Using PBEsol in GPAW, I searched for the biaxial strain in its plane at which the maximum zone-centre phonon frequency without LO shift of MoS2 (single layer) equals 460.6 cm⁻¹, within a tolerance of 0.8 cm⁻¹. As it stands, we can compute results at -1.2, 0, +1.2 and +2.4 % and at no other settings.

I began at 0 %, which gave 472.4 cm⁻¹.

The result is too high, but a single run cannot indicate the direction. A second run at +2.4 % gave 460.9 cm⁻¹.

As this is within the tolerance, no further runs were needed. The search took two runs in total.